The task is to find the share of Se replaced by S at which GeSe2 (Ibam) has a band gap of 1.26 eV. A deviation of 0.05 eV is allowed. Each run is a calculation with PBE+D3(BJ), done in VASP. Only the following settings can be computed: 0, 25, 50, 75 and 100 %.

Start with 0 %. The calculation returns 0.60 eV. Step 2. The value from the first run is too low. That run used an end setting, so all remaining settings lie on one side of it. We take 50 % next. The result is 1.12 eV.

The last two runs define a straight line. On it, the target lies at roughly 63 %. The closest setting we can use is 75 %, which gives 1.38 eV. The settings 50 % and 75 % are neighbours. The target 1.26 eV lies between their results, but neither result is within the tolerance. The closest is 75 %, with 1.38 eV. A straight line between the two results reaches the target at about 63 %.